How the biaxial strain in the (0001) plane controls the strain normal to the plane of NbVSe4 (P-6m2)

In this exercise we ask at which biaxial strain in the (0001) plane the strain normal to the plane of NbVSe4 (P-6m2) reaches -0.37 %, within 0.07 %. We answer the question with PBE+D3(BJ) calculations in GPAW 26.7.0. Keep in mind that runs are available only at -1.6, -0.8, +0.8 and +1.6 %, so the answer has to be one of these values.

A first run at -0.8 % gives a value of 0.33 %. Our current result is too high, and we know that a crystal that is stretched in a plane usually gets thinner across it. This tells us which side of the range to search, and the next run, with +1.6 %, gives -0.65 %.

The linear estimate based on the last two runs is about +0.91 %. Since +0.8 % is the nearest setting we have, we run there and find -0.32 %. This result is within the tolerance, which completes the search.